Here's the question: at which strain along [001] under uniaxial stress does the volume per atom of GaInAsP (Pmm2) reach 23.89 Å³, to within 0.01 Å³? We answer it with r2SCAN calculations in VASP 6.6.1. Our options for the calculation are -3.6, -2.4, -1.2 and 0 %. Any answer has to be one of these.

We start at 0 % and get 24.16 Å³. With the value too high, and given that stretching a crystal usually gives it more volume, the next setting to try is -1.2 %. It gives 24.07 Å³. Drawing a straight line through these two points, the target falls at roughly -3.6 %. We go to -3.6 %, the closest setting we can use, and get 23.89 Å³. Close enough to 23.89 Å³, and the search ends after three runs.